The aim is to identify, among 10 crystals that contain selenium, a crystal whose maximum zone-centre phonon frequency without LO shift is 235.9 cm⁻¹ within 9.0 cm⁻¹. Calculations with PET-OMAD-S in UPET 0.3.1 are performed on one candidate at a time. The table below gives the mean atomic mass, known in advance, for every candidate.

```
candidate   structure  mean atomic mass (u)
LiAuSe         P4/mmm                    94
NaBiSe2          R-3m                    97
ZnCu2SiSe4      I-42m                    67
Hf4SeS7           R3m                    85
InAgSe2        I4/mcm                    95
CaCrSe4      I4_1/amd                    68
HgCdSe2         P-4m2                   118
Zn5Te3Se2          Cm                    87
MgCdSe2           R3m                    74
LuSe        rock salt                   127
```

In crystals that contain selenium, a higher mean atomic mass has usually been associated with a lower maximum zone-centre phonon frequency without LO shift. This observation, limited to crystals that contain selenium, guides the order in which candidates are examined. The initial candidate, MgCdSe2, gives a value of 272.6 cm⁻¹. This result is too high, so a crystal with a higher mean atomic mass is taken next: Hf4SeS7, whose mean atomic mass is 85 u. It gives 321.6 cm⁻¹. Against the expectation from the rule of thumb, Hf4SeS7 gives a value further from the target. The mean atomic mass is therefore not the sole factor, and the search proceeds. As the result is too high, NaBiSe2 is chosen next, its mean atomic mass of 97 u being higher. It produces 164.4 cm⁻¹. According to a straight line through the two most recent results, the target corresponds to a mean atomic mass of about 92 u. The candidate closest to this value is LiAuSe, with 94 u, and it produces 319.2 cm⁻¹. As the result is too high, InAgSe2 is chosen next, its mean atomic mass of 95 u being higher. It produces 238.6 cm⁻¹. Accordingly, this is the crystal sought, and no further candidates need to be examined.